The density of states near the Fermi level of 8 crystals of three elements is calculated one by one with PBE+D3(BJ) in GPAW 26.7.0 until one comes to 0.255 states/eV per atom within 0.020 states/eV per atom. Before these calculations, all structures had been relaxed with r2SCAN.

Known values of mean atomic mass for all candidates:

| candidate | structure | mean atomic mass (u) |
|---|---|---|
| Cu3Ag3Sn2 | Pm | 93.96 |
| ZnAl6Hg | P4/mmm | 53.48 |
| Bi2TeO2 | I4/mmm | 115.51 |
| Cu4SnN4 | P-43m | 47.66 |
| Ga4BiAs3 | Pmm2 | 89.08 |
| Cu4SnAs4 | P-43m | 74.73 |
| SrLi2Si2 | I4/mmm | 31.53 |
| GaAlSb2 | Cm | 85.06 |

In earlier results for crystals of three elements, those whose mean atomic mass is higher mostly have a lower density of states near the Fermi level. The selection follows this rule, restricted to crystals of three elements.

The first candidate is Cu4SnAs4, with a density of states near the Fermi level of 0.495 states/eV per atom. This is too high, so a crystal with a higher mean atomic mass is next: Cu3Ag3Sn2, with 93.96 u. It gives 0.258 states/eV per atom. This crystal is the one that was looked for. No further candidates are checked.